There are 9 crystals that contain oxygen to choose from, and the one wanted has an effective electron mass of 0.86 mₑ, to within 0.02 mₑ. Its effective electron mass is found by calculations with vdW-DF-cx in SIESTA, done for one candidate after another. For the relaxation of the crystal structures, PBEsol was used, a different method from the one behind these values.

For each candidate, the minimum direct gap has been calculated before, and the values are given in the table below.

| candidate | structure | minimum direct gap (eV) |
|---|---|---|
| BAsO4 | I-4 | 4.8 |
| MnGa2O4 | spinel | 1.0 |
| CO2 | P4_12_12 | 6.6 |
| BaTiO3 | cubic perovskite | 1.9 |
| NaBiO2 | P4mm | 1.3 |
| Ba2SrTi3O9 | Pm | 2.4 |
| KLaHf2O6 | Pmm2 | 3.7 |
| AlInO3 | R3c | 2.4 |
| Ba2SrHf3O9 | Pmm2 | 3.8 |

Previous results for crystals that contain oxygen indicate that the effective electron mass is mostly larger where the minimum direct gap is larger. This relation guided the search. The search starts with BaTiO3, which gives 0.56 mₑ. Since the result is below the target, a crystal with a larger minimum direct gap is chosen next. This is KLaHf2O6, whose minimum direct gap is 3.7 eV, and it gives 0.63 mₑ. The value is too low. The next choice is therefore BAsO4, which has a larger minimum direct gap of 4.8 eV, and its result is 0.87 mₑ. This matches the target of 0.86 mₑ within the tolerance, so the search among the crystals ends here.